The search here runs through 14 crystals of space group Cm, looking for a shear modulus of 28 GPa within 1 GPa. Each candidate is calculated in turn with GFN1-xTB, using tblite. The table below lists the mean nearest-neighbour distance of each candidate, taken from earlier calculations.

```json
[
  {"candidate": "Ge9Sn2C", "mean nearest-neighbour distance (Å)": 2.34},
  {"candidate": "Al6SbAsP4", "mean nearest-neighbour distance (Å)": 2.39},
  {"candidate": "AlGa6As5N2", "mean nearest-neighbour distance (Å)": 2.25},
  {"candidate": "Al5AsP4", "mean nearest-neighbour distance (Å)": 2.39},
  {"candidate": "Al2GaAsP2", "mean nearest-neighbour distance (Å)": 2.40},
  {"candidate": "Si5Ge8Sn3", "mean nearest-neighbour distance (Å)": 2.47},
  {"candidate": "Al5Ga2As6P", "mean nearest-neighbour distance (Å)": 2.41},
  {"candidate": "SiSnC8", "mean nearest-neighbour distance (Å)": 1.63},
  {"candidate": "Be6Te5Se", "mean nearest-neighbour distance (Å)": 2.34},
  {"candidate": "Si2Ge4SnPb", "mean nearest-neighbour distance (Å)": 2.50},
  {"candidate": "Al2Ga2InAs2P3", "mean nearest-neighbour distance (Å)": 2.40},
  {"candidate": "In7As3P4", "mean nearest-neighbour distance (Å)": 2.59},
  {"candidate": "Al2In3AsP4", "mean nearest-neighbour distance (Å)": 2.44},
  {"candidate": "Al3Ga2As2P3", "mean nearest-neighbour distance (Å)": 2.40}
]
```

A useful pattern holds for crystals of space group Cm in earlier results: a larger mean nearest-neighbour distance mostly comes with a lower shear modulus.

1. First up is SiSnC8, with a result of 193 GPa.
2. Since the value is above the target, Si2Ge4SnPb follows, its mean nearest-neighbour distance of 2.50 Å being larger. It returns 28 GPa.

This is the crystal the search was looking for, found after two runs.